Task: find the pressure at which Si5Ge2C5 (Cm) has a lattice parameter c of 6.643 Å, within 0.003 Å. The runs use PBE in the unnamed code. The choice of setting is limited to 0, 1.5, 3 and 4.5 GPa.

Start at 3 GPa. The result is 6.624 Å. At this point the value is too low. The next setting follows from a known fact: pressure usually shortens the lattice parameters. So we take 0 GPa. This gives 6.661 Å. The last two runs give a straight line. It reaches the target at about 1.5 GPa. We run at 1.5 GPa, the nearest setting, and get 6.642 Å. This is within the tolerance of the target value. We stop here after three runs.